A target Debye temperature among crystals that contain cadmium

Among 8 crystals that contain cadmium, which reaches a Debye temperature of 245.5 K to within 3.0 K? Calculations with UPET at the PET-OMat-S+D3(BJ) level, one crystal at a time, decide it.

Earlier calculations give the volume per atom of each candidate:

```
candidate      structure  volume per atom (Å³)
Zn3CdTe2SeS         P3m1                 26.02
ZnCdSe2             P3m1                 25.60
Zn2CdTeSe2          P3m1                 26.51
Cd2GeSnP4           Aem2                 23.80
Na2CdSe2            Ibam                 25.26
CdHg5S6             P31m                 25.85
CdSe         zinc blende                 28.70
Cd6TeSe2S3          P31m                 27.83
```

Among crystals that contain cadmium, a larger volume per atom has mostly gone with a lower Debye temperature in earlier results. The choice follows this.

The first candidate is Cd2GeSnP4, with a Debye temperature of 296.6 K. Above the target, hence CdHg5S6 next, whose volume per atom of 25.85 Å³ is larger. Result: 167.9 K. Since the value is too low, we pick Na2CdSe2 with its smaller volume per atom (25.26 Å³) and obtain 187.8 K. The search ends without a match. The results so far and the search rule put the wanted volume per atom between 23.80 Å³ and 25.26 Å³, and no untried candidate falls in that range. The closest result was that of Cd2GeSnP4, at 296.6 K.